Among 12 crystals of space group P1, a volume per atom of 15.6 Å³, within 0.8 Å³, is sought. Each candidate is calculated in turn with PBE in VASP 6.6.1.

For all candidates the mean atomic mass is known and listed below.

| candidate | mean atomic mass (u) |
|---|---|
| PbS | 119.63 |
| Mg5NiS6 | 31.05 |
| Cd2HgSe3 | 110.39 |
| BeSn2S3 | 57.10 |
| In8Ag5Pb2Sb | 124.63 |
| Hf3WO9 | 66.41 |
| CaRu2O4 | 43.74 |
| Zn3In4O | 83.93 |
| SnH2Br2 | 56.11 |
| CaAl2Si6O16 | 20.74 |
| Si5P13 | 30.17 |
| Pb3Te2Se | 159.30 |

Among crystals of space group P1, those with a higher mean atomic mass have mostly had a larger volume per atom in earlier results, and the search uses this.

The first candidate is PbS, with a volume per atom of 27.2 Å³. This is too high, so the next candidate has a lower mean atomic mass: SnH2Br2, with 56.11 u. It gives 32.6 Å³. The result for SnH2Br2 moved away from the target, against the rule of thumb, so mean atomic mass is not all that counts. To bring the value down, we move to CaAl2Si6O16, which has a lower mean atomic mass (20.74 u). Its result is 15.1 Å³. The result is within the tolerance. This crystal is the one sought, found after three runs.